This search looks for the biaxial strain in the (001) plane that brings the volume per atom of Sr3ZrTi2O9 (Cmmm) to 12.608 Å³, within 0.020 Å³, using rigid-ion Morse in LAMMPS. The settings open to us are limited to -2.25, -1.5, -0.75 and 0 %.

A first calculation at −0.75 % yields 12.727 Å³.
Stretching a crystal usually gives it more volume. With the current value too high, that points to −1.5 %, which gives 12.603 Å³.
Target reached within the tolerance after two runs, so no further runs are needed.